The aim of this search is to identify, among 14 films that contain magnesium, one whose surface energy equals 2.3 J/m² to within 0.1 J/m². Each candidate was calculated individually with UPET at the PET-OMat-S+D3(BJ) level. For reference, the values of mean nearest-neighbour distance obtained in earlier calculations are summarised below for all candidates.

```
candidate	crystal structure	film	mean nearest-neighbour distance (Å)
CaMg2Bi2(0001)	P-3m1	7.6 Å	2.915
LiMgN(101)	P4_2/mmc	11.5 Å	2.078
MgSe(11-20)	wurtzite	6.3 Å	2.523
LiMgP(10-10)	P-62m	17.0 Å	2.496
MgCdTe2(11-20)	P3m1	6.8 Å	2.764
MgSiN2(100)	Pna2_1	7.9 Å	1.766
Mg3Se2S(10-10)	P-3m1	9.8 Å	2.501
CaMgSi(010)	Pnma	4.4 Å	2.711
Mg2CdO3(110)	I4/mmm	6.7 Å	2.125
MgZn4Se4S(11-20)	R3m	4.0 Å	2.370
MgO(001)	rock salt	4.2 Å	2.106
MgSb2O6(100)	P4_2/mnm	4.7 Å	1.954
Mg3HgTe2S2(11-20)	P3m1	6.5 Å	2.519
MgZn2Cd2Te5(11-20)	R3m	4.5 Å	2.663
```

The choice of the next candidate draws on earlier results for films that contain magnesium, in which a larger mean nearest-neighbour distance was mostly accompanied by a lower surface energy.

The first candidate is MgO(001), for which the surface energy comes out at 1.3 J/m². The value lies below the target. The next candidate, MgSiN2(100), has a smaller mean nearest-neighbour distance of 1.766 Å and yields 2.3 J/m². This crystal is therefore the one sought, and the search ends here.